# Search among sheets that contain tungsten for a given minimum direct gap

Problem: which of 10 sheets that contain tungsten has a minimum direct gap of 1.940 eV, within 0.060 eV? The minimum direct gap is calculated with r2SCAN+rVV10 in the unnamed plane-wave code, one candidate at a time.

Earlier calculations give the mean nearest-neighbour distance for each candidate, as listed below.

| candidate | form | mean nearest-neighbour distance (Å) |
|---|---|---|
| WTe2 | 3 layers | 2.722 |
| WMoSe4 | 2 layers | 2.526 |
| ZnWO4 | 3 layers | 1.842 |
| CrW2MoO12 | single layer | 1.727 |
| WMoO6 | single layer | 1.767 |
| WS2 | 2 layers | 2.406 |
| W4S3O5 | 2 layers | 2.113 |
| WMoTe4 | 3 layers | 2.720 |
| CrWO6 | single layer | 1.703 |
| Ag2WSe4 | 2 layers | 2.437 |

Within sheets that contain tungsten, earlier results show that candidates with a larger mean nearest-neighbour distance mostly have a smaller minimum direct gap. The next candidate is chosen accordingly. The search begins with WTe2, which gives 1.109 eV. Since the value is below the target, we move to a smaller mean nearest-neighbour distance and take WS2, whose mean nearest-neighbour distance is 2.406 Å. The result is 1.917 eV. This is the crystal that was looked for. The search took two runs.